At which pressure does the mean nearest-neighbour distance of Zn2SeS (R3m) reach 2.3469 Å, within 0.0020 Å? Calculations with r2SCAN in VASP answer this. Runs are possible only at the following settings: 0, 1.5, 3 and 4.5 GPa.

A first run at 0 GPa yields 2.3616 Å. So far the result is too high, and because pressure usually brings the atoms closer together, the search moves to 3 GPa: 2.3321 Å. The last two runs, joined by a straight line, put the target at about 1.5 GPa. The run at 1.5 GPa, nearest available, gives 2.3462 Å. This is within the tolerance. The search is complete after three runs.